Target: an ionisation energy of 4.85 eV (within 0.02 eV) for Al2Ga2Sb3As (R3m). The thickness of a film with (11-20) faces is varied and each setting is calculated with PBE in VASP. Calculations are available only at 4.3, 6.5, 8.7 and 10.8 Å.

First run: 4.3 Å, giving 5.08 eV. A value above the target at the end of the range leaves only one direction open. The run with 6.5 Å comes next and gives 4.86 eV. The result meets the target of 4.85 eV within the tolerance. The search is complete.